**A search among crystals that contain mercury for a chosen longitudinal speed of sound**

To find a crystal among 11 crystals that contain mercury with a longitudinal speed of sound of 2.791 km/s, within 0.050 km/s, the candidates were calculated one by one with PET-OMAD-S, using UPET.

Each candidate's mean atomic mass was available in advance and is shown in the table below.

```
candidate      structure  mean atomic mass (u)
Li5Hg              P-6m2                  39.2
Hg5Te4S             Imm2                 154.5
Mg2HgS3             P3m1                  57.6
SrHg           CsCl type                 144.1
Zn2Cd3HgSe6           Cm                  95.2
Hg2TeSe              R3m                 151.9
CdHg3S4               Cm                 105.3
Mg2ZnCdHg2Te6       Pmm2                 116.1
CuAgHgPbS4           I-4                  88.4
CaHg           CsCl type                 120.3
ZnHgSiS4             I-4                  60.3
```

Earlier results for crystals that contain mercury showed that those with a higher mean atomic mass mostly had a lower longitudinal speed of sound, and this guided the choice of candidates. The calculation for Mg2ZnCdHg2Te6, the first candidate, gave 3.098 km/s. The result was too high. A candidate with a higher mean atomic mass was therefore chosen, Hg2TeSe at 151.9 u, and it gave 2.764 km/s. The search therefore ended with this crystal, which came within the tolerance of the target.